# A screen of crystals that contain sulfur by maximum zone-centre phonon frequency without LO shift

Using PBEsol in VASP 6.6.1, we calculate the maximum zone-centre phonon frequency without LO shift of 11 crystals that contain sulfur one by one until one reaches 796.7 cm⁻¹, within 9.0 cm⁻¹. Before the search begins, the mean atomic mass is already available for every candidate, as shown below.

```
candidate  structure  mean atomic mass (u)
ZrHfTi2S8       C222                    52
Ga2CuPS2       I-4m2                    50
Mg3CdSeS3       P3m1                    45
Mg3Te2S         P3m1                    60
Mg2ZnHgS4         Cm                    55
NaNbS2      P6_3/mmc                    45
Cd6TeS5         P3m1                    80
HfSiS4      I4_1/amd                    56
TiSO           P2_13                    32
Ni3S2            R32                    48
Mg6TeSO12        R-3                    25
```

Within crystals that contain sulfur, the maximum zone-centre phonon frequency without LO shift has mostly been lower where the mean atomic mass is higher, according to earlier results. This rule, limited to crystals that contain sulfur, steers the choice of candidates.

1. We begin with Mg2ZnHgS4. Its maximum zone-centre phonon frequency without LO shift comes out as 361.2 cm⁻¹.
2. That is too low, so the next candidate has a lower mean atomic mass: Mg6TeSO12, with 25 u. It gives 799.0 cm⁻¹.

With this result the search is complete, and this is the crystal that was looked for.